Sought is the crystal among 13 crystals of space group P4/mmm with a volume per atom of 10.22 Å³, within 0.50 Å³. The volume per atom is calculated one candidate at a time with PET-OMat-S in UPET 0.3.1.

The candidates are listed with their known mean atomic mass.

```
candidate	mean atomic mass (u)
Fe5Co2NiPt2	84.6
FeNi2Pt	92.1
MgCoO2	28.8
La2CoSiO6	46.1
GaCuSe2	72.8
Sr2HfSnO6	56.8
In2SbP	95.6
In2CuSn	103.0
Re3MoO12	52.9
MnGa2Cu	64.5
NiIr3	158.8
BaZrGa6	80.9
ZrAlC2	35.6
```

Earlier results for crystals of space group P4/mmm show that those with a higher mean atomic mass mostly have a larger volume per atom. This is used to guide the choice of candidates.

1. A volume per atom of 12.41 Å³ is obtained for FeNi2Pt, the first candidate.
2. This is too high, so a crystal with a lower mean atomic mass is taken next: GaCuSe2, with 72.8 u. It gives 18.74 Å³.
3. The result for GaCuSe2 moved away from the target, against the rule of thumb, so the mean atomic mass is not all that counts. The search is continued. Since the value is too high, MgCoO2 is calculated next for its lower mean atomic mass of 28.8 u. The result is 10.03 Å³.

The search among the crystals ends here, since this one fulfils the condition.